For ZrHfCN (Pmn2_1), we searched for the thickness of a film with (100) faces at which the mean nearest-neighbour distance equals 2.186 Å to within 0.004 Å, using MACE-MPA-0 as implemented in MACE. Runs could be performed only at 4.8, 6.4, 8.1 and 9.7 Å.

The search begins at 6.4 Å, with a result of 2.159 Å. The result is too low, but with only one point the direction of change is unknown. A second run at 4.8 Å gives 2.124 Å. The last step took the value further from the target. Going the other way, to 9.7 Å, gives 2.202 Å. The target therefore lies between the results at 6.4 Å and 9.7 Å, so the next run is at 8.1 Å, between the two. It gives 2.187 Å. This is within the tolerance of the target, and the search ends here.